Calculations with LDA in CP2K were used to establish at which pressure the mean nearest-neighbour distance of InSbSe3 (R3m) comes to 2.743 Å, with a tolerance of 0.003 Å. Runs can be carried out at 0, 2, 4 and 8 GPa and at no other settings.

At 0 GPa, the first calculation yielded 2.769 Å. As the result is too high and pressure usually brings the atoms closer together, the search was moved accordingly. With 2 GPa, 2.753 Å was obtained. A straight line through the last two runs reaches the target at about 3.3 GPa. The nearest available setting, 4 GPa, gave 2.737 Å. It was found that 2.743 Å falls between the results for 2 GPa and 4 GPa, which are neighbouring settings, while neither result is within the tolerance. The search was therefore ended without a match. 4 GPa is the closest, at 2.737 Å. A linear estimate places the target at about 3.3 GPa.